Suppose we need the longitudinal speed of sound of Mo (bcc) to be 5.5 km/s, within 0.1 km/s. Calculations with PBEsol in the unnamed code tell us which share of Mo replaced by W achieves this. Calculations are available only at the following settings: 0, 25, 50, 75 and 100 %.

We begin at 0 % and obtain 6.5 km/s. Starting at the limit of the range, the first run gave too high a value. The remaining settings all lie on one side of it. Of these, 50 % comes next. Its run gives 5.7 km/s.

We are closer but not there yet, so the next run goes further, to 75 %. It yields 5.5 km/s. Since this agrees with 5.5 km/s within the tolerance, the search is complete after three runs.